Unnamed-code calculations with PBE guide the search. The target is a mean nearest-neighbour distance of 2.1205 Å for Ca2ZnN2 (I4/mmm), within 0.0040 Å. We vary the share of Ca replaced by Ba. We can run the calculation only at 0, 25, 50, 75 and 100 %.

The search starts at 100 %, with a result of 2.1498 Å. The first run used a setting at one end of the range and gave a value that is too high. Only settings on one side remain. The next run therefore uses 50 %, which gives 2.1096 Å.

The last two runs give a linear estimate of about 64 %. We choose 75 %, the closest setting, and find 2.1200 Å. We are within the tolerance now, and the search stops after three runs.